One candidate at a time, PET-OMat-S calculations in UPET give the longitudinal speed of sound of 9 crystals that contain niobium, until one reaches 5.771 km/s within 0.100 km/s.

Earlier calculations provide the mean nearest-neighbour distances below for the candidates.

```
candidate,structure,mean nearest-neighbour distance (Å)
NbH2,fluorite,1.983
TaNb3Ge4Bi2Sb2,I4mm,2.798
ZrNb2Mo3N6,P3m1,2.169
Ta2NbWO8,C2/m,2.036
TaNb2V3N6,P-6,1.994
HfTi3NbN5,I4mm,2.135
TaNbAgMo3,Cmm2,2.766
TiTaNbCo9,P4mm,2.543
NbNiRuSi2,I-4m2,2.425
```

Among crystals that contain niobium, a larger mean nearest-neighbour distance has mostly gone with a lower longitudinal speed of sound in earlier results. The search uses this as a guide. We start with ZrNb2Mo3N6, which gives 6.514 km/s. Since the value exceeds the target, NbNiRuSi2 follows, with a larger mean nearest-neighbour distance (2.425 Å) and a result of 6.141 km/s. A straight line through the last two points meets the target at a mean nearest-neighbour distance of about 2.679 Å, so TaNbAgMo3 (2.766 Å) is next. It gives 4.646 km/s. A straight line through the last two results puts the target at a mean nearest-neighbour distance of about 2.509 Å. Of those left, TiTaNbCo9 comes nearest (2.543 Å) and gives 5.946 km/s. Search outcome: none found. The rule guiding the search, together with the values obtained so far, points to a mean nearest-neighbour distance from 2.543 Å to 2.766 Å. None of the remaining candidates lies in this interval. The nearest value, 5.946 km/s, was obtained for TiTaNbCo9.